Pressure as a control parameter for the basal-plane Drude plasma energy of Re (hcp)

The pressure at which the basal-plane Drude plasma energy of Re (hcp) reaches 6.992 eV, within 0.007 eV, was determined from optB88-vdW calculations performed with VASP. No runs are possible at settings other than 0, 2.5, 5 and 7.5 GPa.

A first run at 7.5 GPa gave 7.141 eV. The first run sat at the edge of the available settings and exceeded the target. The search therefore moved inward to 2.5 GPa, where the result was 7.046 eV. A straight line through the last two runs reaches the target at about -0.3 GPa. The nearest available setting, 0 GPa, gave 6.995 eV. Agreement within the tolerance was thereby reached after three runs, and the search was ended.